Searching among crystals of four elements for a given volume per atom

Using PET-OMat-S in UPET, we calculate the volume per atom of one candidate after another from 10 crystals of four elements until one comes within 0.50 Å³ of 12.03 Å³. The mean atomic mass is already known for every candidate and is listed in the table below.

```
candidate   structure  mean atomic mass (u)
Ti2InCN2           Cm                 41.76
NaGe2BiP4         I-4                 62.64
In4Ni6AgPd       Pmm2                 85.48
Rb2CdSnBr6     P4/mmm                 88.15
NaGaTeSe         P4mm                 74.82
PdPtSiGe       Pmn2_1                100.55
Zn2GaInO5    P6_3/mmc                 43.92
Cu3AgP4Se4         Pm                 61.52
LaTiFe4Si4       C2/m                 52.25
YScSi2O7           C2                 27.46
```

Earlier results for crystals of four elements show that those with a higher mean atomic mass mostly have a larger volume per atom. This guides the choice of the next candidate.

We start with NaGaTeSe. Its volume per atom is 24.92 Å³.

That is too high, so the next candidate is a crystal with a lower mean atomic mass: Ti2InCN2, whose mean atomic mass is 41.76 u. It gives 11.03 Å³.

From the last two results, a straight line suggests a mean atomic mass of about 44.14 u. The remaining candidate closest to this is Zn2GaInO5 (43.92 u), giving 12.27 Å³.

The result fits the target, so this is the crystal in question. In all, three runs were made.